### Finding a target formation energy among crystals of space group I-4m2

The goal is to find, among 9 crystals of space group I-4m2, one with a formation energy of -0.5769 eV/atom ± 0.0100 eV/atom. Each candidate is calculated with PBE in SIESTA.

The mean atomic mass is available for each candidate beforehand:

| candidate | mean atomic mass (u) |
|---|---|
| CsFeNiAs2 | 79.46 |
| CsFeMoP2 | 69.33 |
| TiGaAgRu | 81.63 |
| SrZnPdSn2 | 99.37 |
| SrZnPdPb2 | 134.76 |
| ZrHfSi2O8 | 37.82 |
| InGeBiTe4 | 129.55 |
| SrZnPdGe2 | 80.94 |
| SrZnPdSi2 | 63.12 |

In earlier results for crystals of space group I-4m2, the formation energy is mostly higher where the mean atomic mass is higher. The search relies on this within these crystals.

Starting with CsFeMoP2, we obtain a formation energy of -0.4586 eV/atom.

Too high. The next candidate, SrZnPdSi2, has a lower mean atomic mass of 63.12 u and gives -0.5762 eV/atom.

It is the crystal that was looked for, found after two runs.